PBEsol calculations in ABINIT 10.8.3 are used to find the share of Ge replaced by C at which the density of states near the Fermi level of Si3Ge (R3m) equals 0.082 states/eV per atom to within 0.006 states/eV per atom. Runs are available at 25, 50, 75 and 100 % and at no other settings.

The search opens with a run at 50 %, which gives 0.102 states/eV per atom. This is too high. With a single run we cannot tell which direction to move, so a second run is made at 100 %. It gives 0.207 states/eV per atom. The direction was wrong. A run at 25 %, on the other side, yields 0.081 states/eV per atom. This is within the tolerance, so the search is complete. By interpolation between the runs, exactly 0.082 states/eV per atom would fall at roughly 26.2 %.